Tuning the mean nearest-neighbour distance of In4Te2SeS (P3m1) by adjusting the biaxial strain in the (0001) plane

This search looks for the biaxial strain in the (0001) plane that brings the mean nearest-neighbour distance of In4Te2SeS (P3m1) to 2.724 Å, with a tolerance of 0.001 Å, using PBE+D3(BJ) calculations run in VASP 6.6.1. The calculations are restricted to the following settings: -1.5, -1, -0.5 and 0 %.

The first run, at 0 %, gives 2.728 Å. Because stretching a crystal usually moves its atoms apart, a result that is too high tells us which side of the range to try next. We therefore choose −1 % and obtain 2.720 Å. Drawing a straight line through the two most recent points gives roughly −0.50 % for the target. The closest setting we can use is −0.5 %, and it yields 2.724 Å. This is within the tolerance, and the search ends with three runs in total.

The complete set of runs, in order of execution, is given in the table that follows.

```
strain (%)	mean nearest-neighbour distance (Å)
0	2.728
-1	2.720
-0.5	2.724
```